For InPb (C2/m), I searched for the thickness of a film with (010) faces that sets its work function to 3.950 eV, within 0.010 eV, using PBEsol in VASP. I could only run the calculations at 3.4, 6.9, 10.3 and 13.7 Å, so the answer has to come from those settings.

I started at 13.7 Å and got 3.755 eV.

Because I had started at an extreme setting and fallen short, there was only one direction left to go. I moved to 6.9 Å and obtained 3.903 eV.

The last step helped but was not enough. Going on to 3.4 Å, I obtained 3.947 eV.

That is close enough to the target of 3.950 eV, so the search ends after three runs.